Here we search for a density of states near the Fermi level of 0.13 states/eV per atom, within 0.01 states/eV per atom, among 8 crystals of four elements. Candidates are calculated one at a time with r2SCAN+D3(BJ) in GPAW. The structures used here come from an earlier relaxation with PBEsol.

Each candidate comes with a known mean atomic mass, shown in this table.

<table>
<tr><th>candidate</th><th>structure</th><th>mean atomic mass (u)</th></tr>
<tr><td>Ga2InAsN2</td><td>P3m1</td><td>59.53</td></tr>
<tr><td>Al2Cu2Ag2Au3</td><td>P3m1</td><td>109.75</td></tr>
<tr><td>CuAgAuBi</td><td>P3m1</td><td>144.34</td></tr>
<tr><td>Cu3Ag3SnSb</td><td>Pmm2</td><td>94.34</td></tr>
<tr><td>AlBSbN</td><td>R3m</td><td>43.39</td></tr>
<tr><td>Cu3Ag3SnBi</td><td>Pmm2</td><td>105.24</td></tr>
<tr><td>CuAgAuSn</td><td>P3m1</td><td>121.77</td></tr>
<tr><td>MgPbSeC</td><td>R3m</td><td>80.62</td></tr>
</table>

We pick candidates with one trend in mind. In earlier results for crystals of four elements, a higher mean atomic mass mostly came with a higher density of states near the Fermi level. For Ga2InAsN2, our first candidate, the calculation gives 0.10 states/eV per atom. The result is below the target. We therefore pick a crystal with a higher mean atomic mass, MgPbSeC (80.62 u), and get 0.13 states/eV per atom. We are within the tolerance now, so the search stops here with this crystal after two runs.